### The mean nearest-neighbour distance of WSi2 (P6_222) as a function of strain along [1-100] under uniaxial stress

Calculations with r2SCAN, performed in GPAW, are used to determine the strain along [1-100] under uniaxial stress at which the mean nearest-neighbour distance of WSi2 (P6_222) equals 2.5626 Å to within 0.0004 Å. Calculations are available only at the following settings: -1.6, -0.8, 0, +0.8 and +1.6 %.

At 0 %, the initial calculation yields 2.5663 Å. The result lies above the target. To establish which way to proceed, the calculation is repeated at −1.6 %, with the result 2.5675 Å.

The last step moved away from the target. The next run is therefore made on the other side, at +0.8 %, and gives 2.5625 Å. The target of 2.5626 Å is thereby met within the tolerance, and the search stops here. An interpolation between runs places the exact value of 2.5626 Å at approximately +0.779 %.